**Searching crystals of space group R3m for a target maximum zone-centre phonon frequency without LO shift**

We look for a crystal with a maximum zone-centre phonon frequency without LO shift of 209.5 cm⁻¹, allowing 30.0 cm⁻¹, among 12 crystals of space group R3m. One candidate at a time is calculated with PET-OMAD-S+D3(BJ) in UPET. For each candidate, the volume per atom is already known from previous calculations:

| candidate | volume per atom (Å³) |
|---|---|
| MgZnSe2 | 23.426 |
| Zn4PbTe5 | 29.782 |
| YInB2N4 | 10.635 |
| Al2AsP | 21.065 |
| Si7SnC8 | 10.800 |
| Ga3AlN4 | 10.965 |
| Al4B3As6N | 16.504 |
| Zn5Te2Se2S | 23.107 |
| Zn5TeS4 | 20.198 |
| Al2TeSe | 25.927 |
| Zn2TeSe | 24.296 |
| ScSbSe3 | 23.318 |

Within crystals of space group R3m, the maximum zone-centre phonon frequency without LO shift has mostly been lower where the volume per atom is larger, according to earlier results. This rule, limited to crystals of space group R3m, steers the choice of candidates. The first candidate is Si7SnC8, with a maximum zone-centre phonon frequency without LO shift of 918.8 cm⁻¹. That is too high, so the next candidate has a larger volume per atom: Zn2TeSe, with 24.296 Å³. It gives 224.3 cm⁻¹. This is close enough to 209.5 cm⁻¹, so this crystal is the answer to the search.